For Hf2N (rutile), the goal is a lattice parameter a of 5.29 Å within 0.01 Å, and the pressure that gives it is sought through MACE-MPA-0 calculations in MACE 0.3.16. The available settings were limited to 0, 4, 8 and 16 GPa.

A first run is made at 0 GPa and gives 5.35 Å.

The value so far is too high. Since pressure usually shortens the lattice parameters, the next setting is 8 GPa, which gives 5.29 Å. That run, at 8 GPa, reaches 5.29 Å and so meets the target. In total, two runs were needed.